We look for the biaxial strain in the (001) plane that gives Ba2HfTiO6 (P4/mmm) a mean nearest-neighbour distance of 2.1821 Å, within 0.0010 Å. Each run is a PBEsol calculation in GPAW 26.7.0. Pick the setting from this list: 0, +1.2, +2.4 and +3.6 %. Other values cannot be run.

The first run is at +2.4 %. It gives 2.1918 Å.

The value so far is too high. Since stretching a crystal usually moves its atoms apart, we move to 0 %. It gives 2.1723 Å.

A straight line through the last two points crosses the target near +1.2 %. The closest setting we can run is +1.2 %. It gives 2.1821 Å.

We are close enough to 2.1821 Å now, so we stop. In total we made three runs.